Which of 10 crystals that contain scandium has a volume per atom of 25.278 Å³, within 0.800 Å³? The volume per atom is calculated with rVV10 in the unnamed code, one candidate at a time. Known mean atomic masses of the candidates:

| candidate | structure | mean atomic mass (u) |
|---|---|---|
| ScBN2 | C2/m | 21 |
| ScAl2InN4 | P3m1 | 34 |
| Sc2CCl2 | P-3m1 | 35 |
| ScPbSbBr2 | P-6m2 | 107 |
| ScVBr6 | P-31m | 72 |
| Sc4Te2Se3S | Cm | 70 |
| ScSiSe3 | P-31m | 62 |
| ScBN2 | P-3m1 | 21 |
| ScAl2B3N6 | P-6m2 | 18 |
| Sc2TeSe2 | R3m | 75 |

Among crystals that contain scandium, earlier results link a higher mean atomic mass to a larger volume per atom in most cases. The search uses this.

The first run, on ScAl2B3N6, yields 13.035 Å³.

This is too low, so the next candidate has a higher mean atomic mass: ScSiSe3, at 62 u. It gives 24.896 Å³.

That matches the target of 25.278 Å³, so this is the crystal sought. The search ends after two runs.